For Al2O3 (R-3c), the strain along [11-20] under uniaxial stress is sought at which the volume per atom equals 8.622 Å³ to within 0.008 Å³. The volume per atom is calculated with PBEsol using VASP. It should be recorded that runs were possible at -0.8, 0, +0.8 and +1.6 % and at no other settings.

The initial run at 0 % returned 8.564 Å³.

Given that stretching a crystal usually gives it more volume, a value that is too low indicates on which side the next setting should lie. Accordingly, +1.6 % was chosen and gave 8.639 Å³.

The target is enclosed by the runs at 0 % and +1.6 %. A run at +0.8 %, which lies between them, gave 8.601 Å³.

No available setting gives a result within the tolerance. The two settings on either side of the target of 8.622 Å³ are +0.8 % and +1.6 %, and the closer of them is +1.6 %, which gave 8.639 Å³. Linear interpolation between their results indicates a setting of about +1.24 %.

The runs described above are listed below in the order in which they were carried out.

| strain (%) | volume per atom (Å³) |
|---|---|
| 0 | 8.564 |
| 1.6 | 8.639 |
| 0.8 | 8.601 |